Using tblite 0.8.0 and GFN1-xTB, the density is calculated for candidates from a set of 10 crystals that contain niobium, one at a time, until a value within 0.2 g/cm³ of 17.3 g/cm³ is found. Each candidate is listed with its mean atomic mass, which does not need to be calculated.

```
candidate,mean atomic mass (u)
NbSi4C5 (I-4m2),26.5
NbWMo2S8 (P-6m2),60.4
NbSi7C8 (P3m1),24.1
NbMo3Se2S6 (Pm),60.9
NbSi5Ge3C3 (P3m1),40.6
NbWMo2S8 (Imm2),60.4
Ti9Nb (P-6m2),52.4
NbW7 (Im-3m),172.5
TaNb6 (I4/mmm),105.5
NbMo3Se8 (Pmm2),84.4
```

In earlier results for crystals that contain niobium, crystals with a higher mean atomic mass mostly also had a higher density, and this is used to direct the search. The search begins with TaNb6, which gives 9.3 g/cm³. Since the value falls short of the target, the search moves to a higher mean atomic mass. NbW7, at 172.5 u, gives 17.2 g/cm³. This crystal meets the criterion, which concludes the search.